The task is to find the strain along [010] under uniaxial stress at which Li4Nb3Mn3Te2O16 (Cm) has a transverse strain of 0.72 %, within 0.07 %. The runs use PET-OMat-S in UPET. The setting must be one of -2.4, -1.2, +1.2 and +2.4 %, as no other runs are possible.

To begin, -1.2 % is tried, giving 0.36 %. The value so far is too low. Since a crystal that is stretched in one direction usually shrinks across it, the next setting is -2.4 %, which gives 0.73 %. Since this lies within the tolerance of the target value, no further runs are needed.